## Tuning the minimum direct gap of YScAl2O6 (P-3m1) through the pressure

To find the pressure at which YScAl2O6 (P-3m1) attains a minimum direct gap of 4.42 eV, within 0.02 eV, we performed a series of LDA calculations with CP2K. Since runs are possible only at 0, 2.5, 5 and 10 GPa, the answer is restricted to these values.

We began at 2.5 GPa, where the calculation yields 4.51 eV. With the value above the target and only one run available, we probed the dependence with a calculation at 0 GPa, which gives 4.43 eV. This is close enough to the target of 4.42 eV to fall within the tolerance, which ended the search.